**Dependence of the surface energy of Ti4Al2CN (P-3m1) on thickness of a film with (10-10) faces**

Calculations with PET-OMat-S in UPET locate the thickness of a film with (10-10) faces that brings the surface energy of Ti4Al2CN (P-3m1) to 2.416 J/m², within 0.004 J/m². The runs are restricted to 5.2, 7.8, 10.4 and 13 Å.

Run one, at 13 Å, gives 2.427 J/m².
Since the result at the extreme setting was already too high, the search continues on the one remaining side with 7.8 Å, which gives 2.374 J/m².
With the target bracketed by 7.8 Å and 13 Å, a run at 10.4 Å yields 2.417 J/m².
The result matches the target of 2.416 J/m² within the tolerance, so the search ends after three runs.

The runs described above are listed below in the order performed.

```
thickness (Å)  surface energy (J/m²)
13                             2.427
7.8                            2.374
10.4                           2.417
```